# Dependence of the mean nearest-neighbour distance of MgZnSn2O6 (R3) on biaxial strain in the (0001) plane

The question is which biaxial strain in the (0001) plane gives MgZnSn2O6 (R3) a mean nearest-neighbour distance of 2.040 Å, allowing 0.002 Å. It is settled by rigid-ion Morse calculations in LAMMPS 22 Jul 2025. Of all possible settings, only 0, +1.2, +2.4 and +3.6 % are covered by calculations.

At +1.2 %, the starting point, the result is 2.028 Å. So far the result is too low, and stretching a crystal usually moves its atoms apart. The search therefore moves to +2.4 %, which gives 2.040 Å. The search is complete after two runs, since the result lies within the tolerance.